Goal: among 12 crystals of space group I-4 that contain tellurium, find one whose formation energy is -0.6542 eV/atom, allowing 0.0200 eV/atom either way. We run HSE06 in the unnamed code for one candidate at a time.

We start from the mean nearest-neighbour distance of the candidates, which earlier calculations have already provided.

```
candidate	mean nearest-neighbour distance (Å)
MnCuAgSiTe4	2.605
NaGa2AgTe4	2.706
Lu4GeSnTe2	2.822
LiAl2AgTe4	2.666
ZnCuAgSiTe4	2.595
AlGaTe5	2.698
AlGaCuAgTe4	2.631
LiCuHgPbTe4	2.678
GaInCdTe4	2.696
LiAgB2Te4	2.403
MgGaInTe4	2.690
CuAgHgSiTe4	2.616
```

For crystals of space group I-4 that contain tellurium, earlier results suggest that the mean nearest-neighbour distance and the formation energy tend to move in opposite directions: a larger mean nearest-neighbour distance mostly means a lower formation energy. That guides which candidate to try.

Starting with AlGaCuAgTe4, we get -0.4354 eV/atom.

That is too high, so we pick a crystal with a larger mean nearest-neighbour distance next: AlGaTe5, whose mean nearest-neighbour distance is 2.698 Å. It gives -0.3590 eV/atom.

For AlGaTe5, the value went the wrong way despite the rule of thumb. Clearly the mean nearest-neighbour distance does not tell the whole story, but we keep going. To bring the value down, we choose a crystal with a larger mean nearest-neighbour distance, namely Lu4GeSnTe2 (2.822 Å). The result is -0.6409 eV/atom.

This one is close enough to -0.6542 eV/atom: Lu4GeSnTe2 gives -0.6409 eV/atom. That makes three runs altogether.